# Selection from single layers on the basis of work function

We require a crystal, from 12 single layers, whose work function is 6.23 eV (tolerance 0.06 eV). Each candidate is calculated in turn with the unnamed code at the r2SCAN level. For each candidate, the mean nearest-neighbour distance from previous calculations is tabulated below.

| candidate | mean nearest-neighbour distance (Å) |
|---|---|
| Sb2Se2O | 2.500 |
| CrSe2 | 2.494 |
| ZrTaMo2Se8 | 2.569 |
| Ta4MoS10 | 2.448 |
| CoPd5I2 | 2.705 |
| Nb2VMo3S12 | 2.396 |
| TaNb3S8 | 2.463 |
| TiTaMo2Se8 | 2.545 |
| CoPd5Br2 | 2.684 |
| NbWTe4 | 2.745 |
| RuBr3 | 2.505 |
| CoPd5Cl2 | 2.609 |

For single layers, previous results indicate that the work function is mostly smaller where the mean nearest-neighbour distance is larger. The choice of the next candidate follows this trend.

The first candidate is CoPd5Cl2, with a work function of 5.89 eV. The value falls short of the target. We therefore moved to TiTaMo2Se8, whose mean nearest-neighbour distance is smaller at 2.545 Å, and obtained 5.62 eV. TiTaMo2Se8 went the wrong way, against the expected trend. Evidently the mean nearest-neighbour distance does not decide the matter alone. Next comes Ta4MoS10, chosen for its smaller mean nearest-neighbour distance of 2.448 Å because the last result was too low, and it yields 6.00 eV. This is below the target, so a crystal with a smaller mean nearest-neighbour distance was chosen next: Nb2VMo3S12, whose mean nearest-neighbour distance is 2.396 Å. It gives 6.17 eV. This crystal meets the requirement, and no further candidates need checking.